## Selecting one of the crystals that contain aluminium by its band gap

Which of 8 crystals that contain aluminium reaches a band gap of 4.27 eV, within 0.20 eV? To answer this, I computed the band gap of one candidate at a time with PBEsol+U in VASP 6.6.1. The structures used here had been relaxed with r2SCAN in advance.

The mean atomic mass of each candidate is already known and is listed in the table below.

```
candidate   structure  mean atomic mass (u)
AlInAg2Te4        I-4                   108
Li2AlInTe4        I-4                    83
LuAl2BiO6      P4/mmm                    53
AlRuBi2O6        R-3m                    64
Al2O3            R-3c                    20
AlNi2Cu3O6       C2/m                    36
AlInCu2Te4        I-4                    97
AlCuO2           R-3m                    31
```

Among crystals that contain aluminium, a higher mean atomic mass has in earlier calculations mostly gone together with a smaller band gap, and I relied on this to choose the next candidate. My first calculation was for AlNi2Cu3O6, giving 0.00 eV. With the result too low, I selected Al2O3, which has a lower mean atomic mass of 20 u. It yielded 6.17 eV. A straight line through the last two results puts the target at a mean atomic mass of about 25 u. Of the remaining candidates, AlCuO2 comes closest, at 31 u, and it gave 2.18 eV. After three runs, the search ends without a match. The results so far, together with the rule that guided the search, place the wanted crystal at a mean atomic mass between 20 u and 31 u, yet none of the untried candidates falls in that interval. The closest value I obtained was 6.17 eV, for Al2O3.